At what biaxial strain in the (0001) plane is the density of NbMo2Se3S3 (P3m1) equal to 6.05 g/cm³, within 0.01 g/cm³? PBE+D3(BJ) calculations in GPAW give the answer. The available settings are 0, +0.75, +1.5 and +2.25 %, and no others can be run.

Starting at 0 % gives 6.12 g/cm³.

So far the result is too high. Because stretching a crystal usually lowers its density, the search moves to +0.75 %, which gives 6.05 g/cm³.

This is within the tolerance of the target, so the search ends.